## Matching a wanted ionisation energy among films that contain oxygen

This report tracks a search among 8 films that contain oxygen for an ionisation energy of 6.13 eV within 0.06 eV, using RPBE+D3 in GPAW, one candidate per run. Before these calculations, all structures had been relaxed with PBE.

Known band gap of the candidates, from earlier calculations:

```
candidate       crystal structure                     film  band gap (eV)
Zn3CdO4(11-20)               P3m1                    8.4 Å           1.03
CdO(110)              zinc blende                    5.5 Å           0.87
Ga3InO6(100)                    –  12 Å, In at the surface           2.10
SiO2(0001)                 P3_221                    5.5 Å           3.56
ZnBeO2(110)                 I-42d                    9.1 Å           2.69
Ga2O3(100)                      –  12 Å, Ga at the surface           2.08
MgZnO2(10-10)                R-3m                    5.3 Å           1.16
AlGa3O6(100)                    –  12 Å, Al at the surface           2.45
```

Earlier results show that for films that contain oxygen the band gap and the ionisation energy mostly rise together: a larger band gap, a higher ionisation energy. The choice follows this rule.

The first candidate is MgZnO2(10-10), with an ionisation energy of 4.74 eV. Below target. The next candidate, ZnBeO2(110), has a larger band gap of 2.69 eV and gives 6.15 eV. At 6.15 eV, ZnBeO2(110) meets the target after two runs.